**Screening crystals of space group Cmme for a target formation energy**

Among 16 crystals of space group Cmme, one with a formation energy of -0.5009 eV/atom (within 0.0900 eV/atom) is sought. Candidates are calculated one after the other with SevenNet-l3i5 in SevenNet 0.13.0.

The mean atomic mass is already known for every candidate and is listed below.

| candidate | mean atomic mass (u) |
|---|---|
| NaAuSe | 100 |
| InAuO | 109 |
| CuW | 124 |
| TiCoIrSi2 | 71 |
| Al2CuIr | 77 |
| Li3InS2 | 33 |
| NaAuO | 79 |
| Mg2ZnSiO5 | 25 |
| Cd2ClOF | 59 |
| HfCoIrSi2 | 97 |
| TaCoIrSi2 | 98 |
| Li3InSe2 | 49 |
| Ba2ClOF | 69 |
| Pb2ClOF | 97 |
| NbW | 138 |
| LiCuO | 29 |

Since earlier results for crystals of space group Cmme show that a higher formation energy is mostly found together with a higher mean atomic mass, the candidates were chosen accordingly.

For Ba2ClOF, taken as the first candidate, -2.9578 eV/atom is obtained. Too low a value is obtained, so the search moves to a higher mean atomic mass. NbW, at 138 u, gives -0.0825 eV/atom. From a straight line through the two most recent results, a mean atomic mass of about 128 u is expected to meet the target. CuW, with 124 u, is nearest among those left and yields 0.2236 eV/atom. Contrary to the rule of thumb, CuW moved the result away from the target. Mean atomic mass alone does not decide the outcome, and the search goes on. To bring the result down, HfCoIrSi2 was tried, having a lower mean atomic mass of 97 u. It gives -0.8412 eV/atom. The linear estimate based on the last two points gives a mean atomic mass of about 106 u. Among the candidates not yet calculated, InAuO is closest at 109 u. It gives -0.3108 eV/atom. A linear estimate from the last two results places the target near a mean atomic mass of 105 u. The closest remaining candidate is NaAuSe, at 100 u, which gives -0.5101 eV/atom. This crystal is thus the one that was sought, found after six runs.